Goal: an effective electron mass of 0.49 mₑ, within 0.02 mₑ. Candidates: 13 crystals that contain selenium. Method: PBE+D3 in CP2K, one candidate per run. Geometry: relaxed with PBEsol before the calculations shown here. Each candidate's band gap has been calculated before. The values are listed below.

```
candidate,band gap (eV)
MgZn4CdSe6 (C2),1.32
Mg2Zn2Te3Se (Pm),0.84
Mg3Zn5Se4S4 (Pm),1.88
Zn2Cd4Se3S3 (P3m1),0.75
Na2Li2SeO (R3m),1.60
Si2SeS3 (C2),2.71
Zn4Cd8Te4SeS7 (P1),0.77
Si2Se3S (C2),2.30
Al3InHg2Se8 (C2),1.34
Zn4Cd8Te4Se3S5 (P1),0.73
AlIn3Hg2Se8 (C2),0.79
Zn2Cd2TeSe3 (Cm),0.38
Cd5SeS4 (R3m),0.76
```

In crystals that contain selenium, band gap and effective electron mass mostly rise together: a larger band gap goes with a larger effective electron mass. Earlier results show this, and we use it here. We start with Zn2Cd4Se3S3. The result is 0.10 mₑ. Below the target. Next candidate: Si2SeS3, with a larger band gap of 2.71 eV. Result: 0.50 mₑ. This crystal meets the target of 0.49 mₑ. The search ends after two runs.